This section determines the biaxial strain in the (001) plane at which the density of GeSnSeS (Pmc2_1) equals 5.12 g/cm³ to within 0.02 g/cm³, using rev-vdW-DF2 calculations in VASP 6.6.1. Calculations can be carried out only at -2, -1, 0, +1 and +2 %.

Starting at −1 %, the calculation returns 5.27 g/cm³. The current value is too high. It is known that stretching a crystal usually lowers its density. The search therefore moves to 0 %, which yields 5.20 g/cm³.

The straight line through the two most recent results meets the target at roughly +1.1 %. At +1 %, the nearest setting that can be used, the calculation gives 5.12 g/cm³. The result is within the tolerance, so the search is complete after three runs.

For reference, the runs described above are tabulated below in the sequence in which they were carried out.

| strain (%) | density (g/cm³) |
|---|---|
| −1 | 5.27 |
| 0 | 5.20 |
| 1 | 5.12 |